**Finding a crystal with the wanted density among crystals of space group Fd-3m**

Our target is a density of 5.9 g/cm³, within 0.1 g/cm³, among 9 crystals of space group Fd-3m. The density is calculated one crystal at a time with SevenNet-0+D3(BJ) in SevenNet 0.13.0.

For each candidate we already know the mean atomic mass, shown in the table below.

```
candidate  mean atomic mass (u)
TiO2                      26.62
VAgO3                     41.36
In2Si2O7                  36.16
RbAlO2                    36.11
TaAgO3                    67.36
BaSrF4                    50.16
AgPO3                     37.37
Ge3N4                     39.13
La2Zr2O7                  52.02
```

We can use a trend from earlier results. For crystals of space group Fd-3m, the density is mostly higher where the mean atomic mass is higher. Our first calculation, for TiO2, gives 1.8 g/cm³. The value is too low. Going to a higher mean atomic mass, the next candidate is BaSrF4 at 50.16 u, giving 4.5 g/cm³. Below the target, so we choose La2Zr2O7, whose mean atomic mass of 52.02 u is higher, and obtain 6.0 g/cm³. This is the crystal we were looking for, found after three runs.